A target ionisation energy among films that contain mercury

We are looking among 10 films that contain mercury for one with an ionisation energy of 5.429 eV, give or take 0.030 eV. Each candidate is calculated separately with r2SCAN in VASP. The table shows the band gap of every candidate, taken from earlier calculations.

```
candidate             crystal structure    film  band gap (eV)
Cd2Hg2Te3Se(11-20)                  R3m  11.6 Å            0.9
Cd5HgS6(010)                         Cm  18.9 Å            1.5
Mg2Hg2SeS3(11-20)                   R3m   6.3 Å            2.1
Hg5TeSe4(100)                     I-4m2   8.8 Å            0.7
Zn2CdHg3Se3S3(10-10)               P31m  12.4 Å            1.3
GaHgSbTe(11-20)                     R3m   4.4 Å            1.4
Hg2TeSe(11-20)                      R3m   6.9 Å            0.9
ZnCdHgTe3(11-20)                   P3m1   4.5 Å            2.1
Hg2TeS(11-20)                       R3m   6.6 Å            1.0
Ag2HgSiTe4(100)                   I-42m   9.4 Å            0.5
```

Among films that contain mercury, a larger band gap has mostly gone with a higher ionisation energy in earlier results. That guides which candidate we try.

The first calculation, for Zn2CdHg3Se3S3(10-10), gives an ionisation energy of 5.922 eV. Too high, which points to a smaller band gap. Ag2HgSiTe4(100), at 0.5 eV, gives 5.394 eV. A linear estimate through the last two points suggests a band gap near 0.6 eV. Hg5TeSe4(100), with 0.7 eV, is the nearest candidate left, and it gives 5.378 eV. The result for Hg5TeSe4(100) moved away from the target, against the rule of thumb, so band gap is not all that counts. We continue. Since that is too low, we choose Cd2Hg2Te3Se(11-20), with a larger band gap of 0.9 eV, and obtain 5.362 eV. That run for Cd2Hg2Te3Se(11-20) moved away from the target. Band gap does not settle it by itself, and we carry on. Since that is too low, we choose Hg2TeS(11-20), with a larger band gap of 1.0 eV, and obtain 5.416 eV. So this crystal is the one we were looking for.